Among 11 films with (100) faces that contain phosphorus, we look for one whose electron affinity equals 3.465 eV within 0.040 eV. GPAW calculates the electron affinity at the HSE06@PBE level for one candidate at a time. These calculations use structures previously relaxed with PBE.

Earlier calculations supply the band gap for every candidate. The table collects these values.

| candidate | crystal structure | film | band gap (eV) |
|---|---|---|---|
| Al4GaP5(100) | I-4 | 17.4 Å | 1.6 |
| Al10Ga5As9P6(100) | – | 10 Å, P at the surface | 1.6 |
| Al4GaAs2P3(100) | Imm2 | 7.9 Å | 2.0 |
| GaIn2AsP2(100) | Imm2 | 6.2 Å | 1.2 |
| Ga5SbP4(100) | Imm2 | 8.0 Å | 1.8 |
| Al2InP3(100) | Cmc2_1 | 12.0 Å | 2.5 |
| Ga6AsP5(100) | C2 | 17.6 Å | 1.7 |
| Al2GaP3(100) | I-4m2 | 7.8 Å | 2.1 |
| Al2GaAs2P(100) | I-4m2 | 6.0 Å | 0.9 |
| Ga2AsP(100) | Pmn2_1 | 4.0 Å | 2.6 |
| LiBeP(100) | P4/nmm | 5.4 Å | 1.5 |

Earlier results for films with (100) faces that contain phosphorus show that a larger band gap mostly goes with a smaller electron affinity. This guides the choice of the next candidate. We start with Ga5SbP4(100), which gives 3.765 eV. The result exceeds the target. We move to a larger band gap and take Al2GaP3(100) (2.1 eV), which yields 3.975 eV. Contrary to the guiding rule, Al2GaP3(100) lands further from the target. The band gap does not decide the outcome alone, and we go on. To bring the value down, we pick a crystal with a larger band gap, Ga2AsP(100) at 2.6 eV. It gives 3.467 eV. This crystal fits the target of 3.465 eV, and the search stops here.